The goal is to find, among 13 crystals that contain tantalum, one with a formation energy of −0.6294 eV/atom ± 0.1000 eV/atom. Each candidate is calculated with r2SCAN in VASP.

The mean atomic mass is available for each candidate beforehand:

```
candidate	mean atomic mass (u)
Ta2ReMoP4 (Pmm2)	96
Ta8Au (I4/mmm)	183
TaWSi2Ge2 (P4mm)	94
TaNb3N4 (C2)	64
LaHf2TaO8 (I-4)	67
Ta5Mo3 (R32)	149
Li2TaNbO6 (Pmm2)	38
TaNbW2Si6Ge2 (Pc)	80
Cs2Ta2Se3S3 (P3m1)	96
Ta3Te4 (P6_3/m)	150
TaNbAsN (Cm)	91
HfTa2NbV2C4 (Pc)	78
Ta2MoC3 (C2/m)	82
```

For crystals that contain tantalum, earlier results link a higher mean atomic mass to a higher formation energy in most cases. This trend guides which candidate is tried next.

The search begins with TaNbW2Si6Ge2, whose formation energy is −0.2690 eV/atom. Above the target, so the search turns to a lower mean atomic mass. LaHf2TaO8, at 67 u, yields −3.6221 eV/atom. A straight line through the last two results puts the target at a mean atomic mass of about 79 u. Of the remaining candidates, HfTa2NbV2C4 comes nearest (78 u) and gives −0.6734 eV/atom. This is the crystal the search was looking for.